## Determination of the share of Cs replaced by K at which CsAgO (I4/mmm) attains a target density

The question addressed here was at which share of Cs replaced by K the density of CsAgO (I4/mmm) would equal 5.11 g/cm³ to within 0.06 g/cm³. It was answered with PBEsol calculations in GPAW. The grid of settings comprised 0, 25, 50, 75 and 100 % only.

Starting at 0 %, we obtained 5.40 g/cm³. Since the result from the extreme setting used first was too high, all remaining candidates lay on one side of it. The run with 50 % followed and yielded 4.80 g/cm³. A linear estimate from the last two runs placed the target near 24 %, so the next run was made at 25 %, the closest available setting. It gave 5.11 g/cm³. This lay close enough to the target of 5.11 g/cm³, and the search stopped after three runs.